We look for a crystal among 15 films that contain copper whose electron affinity is 1.05 eV, to within 0.10 eV. Each candidate is calculated in turn with PBEsol, using SIESTA. The table below gives the band gap of the candidates, as obtained in earlier calculations.

\begin{tabular}{lrrr}
\hline
candidate & crystal structure & film & band gap (eV) \\
\hline
CaCu2S2(11-20) & P-3m1 & 3.8 Å & 1.9 \\
SrCuSb(11-20) & P6\_3/mmc & 4.5 Å & 1.2 \\
CsCuO(100) & Cmcm & 11.8 Å & 1.1 \\
LiZn2CuP2(110) & – & 8 Å, Cu at the surface & 0.8 \\
CuAgBrCl(11-20) & P3m1 & 6.0 Å & 1.8 \\
InCuTeS(11-20) & R3m & 8.4 Å & 0.2 \\
GaCuSe2(110) & I-42d & 7.9 Å & 1.2 \\
TaCuS3(001) & Pnma & 17.5 Å & 0.4 \\
CuCl(110) & zinc blende & 3.8 Å & 1.9 \\
NaCuSe(100) & P4/nmm & 6.0 Å & 0.5 \\
CuAsS(100) & Pnma & 11.3 Å & 0.2 \\
Ba2CuO3(010) & Immm & 8.2 Å & 0.6 \\
GaCuTe2(11-20) & R-3m & 4.0 Å & 1.1 \\
Cu2GeSe3(010) & Cc & 11.7 Å & 0.2 \\
Li9CuO5(311) & – & 14 Å, Cu at the surface & 2.2 \\
\hline
\end{tabular}

Since earlier results for films that contain copper show that a larger band gap mostly goes with a smaller electron affinity, the band gap serves as a guide in this search.

A first calculation, for Cu2GeSe3(010), yields 4.77 eV. To bring the value down, we go to a larger band gap. The candidate Li9CuO5(311), at 2.2 eV, gives 1.05 eV. The search is complete after two runs, with this crystal as the result.